The task is to find which of 12 crystals that contain nickel has a Young's modulus of 112.41 GPa, within 7.00 GPa. The Young's modulus is calculated for one candidate at a time, with MACE-MPA-0 in MACE.

The volume per atom of every candidate is known from earlier calculations. It is listed below.

```
candidate          volume per atom (Å³)
Fe4CoNi (Amm2)                    11.75
Ni4Te3Se (P-6m2)                  17.98
Co2NiRuSi8 (R3m)                  13.61
GdCo3Ni2 (Cmmm)                   13.86
NiPdRuSi6 (P3m1)                  15.04
TiNiSi (P-62m)                    13.19
Zr2V3Ni (R-3m)                    16.07
MnCoNiPt (Pmmm)                   12.86
NiRuSi4 (C2/m)                    14.10
Co4Ni8PdPt (P2/m)                 11.78
Fe3Ni2 (R-3m)                     11.68
Co2Ni2Cu (R-3m)                   11.10
```

Among crystals that contain nickel, a larger volume per atom mostly goes with a lower Young's modulus. Earlier results show this. The choice of candidate follows from it.

Fe3Ni2 is calculated first. Its Young's modulus is 140.30 GPa. This lies above the target. The search moves to a larger volume per atom. The candidate is MnCoNiPt (12.86 Å³), and it gives 268.63 GPa. The value for MnCoNiPt lies further off than before. Other things besides the volume per atom matter. The search proceeds. Since the value exceeds the target, the search moves to a larger volume per atom. Ni4Te3Se, at 17.98 Å³, gives 72.09 GPa. The result is too low. Next comes Zr2V3Ni, with a smaller volume per atom of 16.07 Å³. Its value is 97.19 GPa. Linear estimate: the target lies at a volume per atom of about 14.91 Å³. Among those left, NiPdRuSi6 is closest, with 15.04 Å³. It gives 55.04 GPa. With NiPdRuSi6, the result drifted away from the target. So the volume per atom is only a rough guide. The search goes on. To raise the value, the next candidate is Co2NiRuSi8, with a smaller volume per atom of 13.61 Å³. It gives 113.19 GPa. That is the crystal looked for. No further candidates are needed.